# Which pressure gives KLaZr2O6 (Pmm2) the lattice parameter a we want?

At which pressure does the lattice parameter a of KLaZr2O6 (Pmm2) reach 4.085 Å, within 0.004 Å? I answer this with PBEsol calculations in VASP. You can choose among 0, 2, 4, 6 and 8 GPa, since these are the settings at which runs can be done.

I start at 0 GPa and get 4.093 Å.

The current result is too high. I use the fact that pressure usually shortens the lattice parameters to choose the side, and run 2 GPa. The result is 4.075 Å.

No setting reaches the target within the tolerance. The neighbouring settings 0 GPa and 2 GPa give results on either side of 4.085 Å, but neither is close enough. The closest is 0 GPa, with 4.093 Å. A straight line between the two results reaches 4.085 Å at about 0.9 GPa.